We want the mean nearest-neighbour distance of YBiSeO2 (Cmcm) to come to 2.4367 Å, within 0.0020 Å, and ask which biaxial strain in the (100) plane achieves this. The answer comes from PET-OMAD-S calculations in UPET. The choice is restricted to -1.2, 0, +1.2 and +2.4 %, since these are the only settings at which a run can be made.

Our first calculation is made at 0 %. It gives 2.4400 Å. So far the value is too high. Physics gives a clear hint here: stretching a crystal usually moves its atoms apart. Following that hint, we move to -1.2 % and obtain 2.4305 Å. Linear interpolation between -1.2 % and 0 % suggests the target of 2.4367 Å would be reached at about -0.4 %, but that is not one of the available settings. Neither -1.2 % nor 0 % lands within the tolerance. The closer one is 0 %, which gives 2.4400 Å.